# Selecting from single layers by electron affinity

Which of 12 single layers has an electron affinity of 4.87 eV? A deviation of up to 0.10 eV is accepted. The electron affinity is computed with PBE in GPAW, for one crystal after another. Structure relaxation was done in a separate step with r2SCAN.

Each candidate has a band gap from earlier calculations. These values are collected in the following table.

```
candidate,band gap (eV)
VReTe4,0.617
Mg2ZnCl6,5.053
ZrSn3S8,0.714
ZrSn2S6,0.930
InTe,1.460
Ga2InTe3,1.511
Bi2Sb4Te3Se6,0.733
TiSn3S8,0.503
GaTe,1.517
CrAsS4,0.323
VReS4,1.091
In2Sb4Te3Se6,0.324
```

The choice of candidates is guided by earlier results for single layers. In these, the electron affinity is mostly smaller when the band gap is larger.

1. The search begins with InTe, which gives an electron affinity of 3.67 eV.
2. The result lies below the target. The search moves to a smaller band gap. The next candidate is CrAsS4, with 0.323 eV. It yields 5.53 eV.
3. The last two results define a straight line in band gap. This line meets the target near 0.726 eV. Bi2Sb4Te3Se6 is nearest to that, at 0.733 eV, and gives 4.54 eV.
4. The linear estimate through the last two points is a band gap of about 0.596 eV. No remaining candidate matches it exactly. VReTe4 is nearest, at 0.617 eV, and gives 4.18 eV.
5. The result for VReTe4 moved away from the target, against the rule of thumb. So the band gap is not all that counts. The search continues. Since the value is too low, the next crystal needs a smaller band gap. In2Sb4Te3Se6 has a band gap of 0.324 eV. Its calculated value is 4.87 eV.

This is the crystal the search was looking for. It was found after five runs.